For GaAlP2 (P-4m2), we want the biaxial strain in the (001) plane at which its electronic permittivity equals 9.316 within 0.010. Runs with PBE in VASP 6.6.1 settle this. Calculations were possible only at -1, 0, +1 and +2 %.

Our first run is at -1 %, and it comes out at 9.288.

Because the starting setting was already at the edge of the range, a result that is too low leaves the search with only one direction to move in. Trying 0 % next gives 9.336.

The results for -1 % and 0 %, two neighbouring settings, bracket the target of 9.316, but each lies outside the tolerance. The nearest is the one for 0 %, which gives 9.336. A straight line between the two results crosses the target at about -0.4 %.